### Setting the mean nearest-neighbour distance of BP (zinc blende) by adjustment of strain along [110] under uniaxial stress

This memo describes a search for the strain along [110] under uniaxial stress at which BP (zinc blende) has a mean nearest-neighbour distance of 1.9822 Å, with a tolerance of 0.0002 Å. The calculations use GFN1-xTB in tblite. Only the following settings can be evaluated: -2, -1, 0, +1 and +2 %.

The search begins at 0 %, which gives 1.9810 Å. The value so far is too low. Since stretching a crystal usually moves its atoms apart, the next run uses +1 %, which gives 1.9815 Å. Drawing a straight line through the two most recent results gives an estimate of about +2.4 %. At +2 %, the nearest setting available, the value is 1.9821 Å. The search ends at +2 %, where the value is 1.9821 Å, within the tolerance of the target.